# Search among crystals that contain aluminium for a target band gap

Which of 12 crystals that contain aluminium has a band gap of 6.702 eV, within 0.200 eV? Candidates were calculated one at a time with TASK in GPAW. These calculations used structures relaxed previously with HSE06.

The table below lists the known mean atomic mass of each candidate.

```
candidate	structure	mean atomic mass (u)
AlN	rock salt	20.5
AlCuTe2	Pmn2_1	86.4
Zn2AlCuTe4	I-4	91.5
Zn2AlCuTe4	I-42m	91.5
AlCd2AgS4	I-42m	61.0
Al2Ag2TeSe3	C2	79.3
Zn2AlCuTe4	Ama2	91.5
AlGaTeS2	Cc	57.7
AlCuTe2	I-42d	86.4
AlGaCu2Se4	I-4	67.5
AlCuTe2	Ama2	86.4
Ba2TaAlO6	Fm-3m	57.9
```

Previous results for crystals that contain aluminium indicated that the band gap mostly fell as the mean atomic mass rose, those with a higher mean atomic mass having a smaller band gap. The search followed this.

1. The search began with AlCuTe2 (Pmn2_1), which gave 0.878 eV.
2. Too low, so the search moved to a lower mean atomic mass, choosing AlN at 20.5 u. It gave 6.607 eV.

This was the crystal that was sought, and the search stopped after two runs.